Tuning the lattice parameter a of Al3InN4 (P3m1) by pressure

At what pressure does Al3InN4 (P3m1) have a lattice parameter a of 3.1271 Å, within 0.0040 Å? Calculations with PBEsol in VASP answer this. Runs exist for 0, 5, 10 and 15 GPa only.

A first calculation at 0 GPa returns 3.2070 Å. It is known that pressure usually shortens the lattice parameters. With the current value too high, the next run uses 5 GPa and yields 3.1781 Å. The last two runs, joined by a straight line, point to roughly 13.8 GPa. 15 GPa is the closest setting available and yields 3.1285 Å. Here the result is close enough to 3.1271 Å to fall within the tolerance, which ends the search.